This section determines the pressure at which the maximum zone-centre phonon frequency without LO shift of Si3Ge (P3m1) equals 424 cm⁻¹ to within 1 cm⁻¹, using SevenNet-l3i5 calculations in SevenNet 0.13.0. Within the present scheme, calculations are possible exclusively at 0, 0.5, 1 and 2 GPa.

At 0 GPa, the first calculation yields 421 cm⁻¹. The search began at an extreme of the available settings. The value obtained there was too low, which leaves only settings on one side. Of these, 0.5 GPa is taken next and gives 424 cm⁻¹. This value meets the target of 424 cm⁻¹ within the tolerance, and no further run is needed.